Which strain along [0001] under uniaxial stress gives MgCo6P4 (P-6m2) the wanted volume per atom

This entry looks for the strain along [0001] under uniaxial stress at which MgCo6P4 (P-6m2) has a volume per atom of 11.081 Å³, within 0.008 Å³. The runs use r2SCAN in VASP 6.6.1. No setting other than -1, 0, +1 and +2 % is open for a run.

First run: 11.097 Å³ at 0 %. A value that is too high calls for a change of setting. It is known that stretching a crystal usually gives it more volume. This points to −1 %. With −1 %, the value is 11.055 Å³. The search ends without a match. The target of 11.081 Å³ falls between the results for the neighbouring settings −1 % and 0 %. Neither result is within the tolerance. The best is 0 %, with 11.097 Å³. A straight line between them would reach the target at about −0.4 %.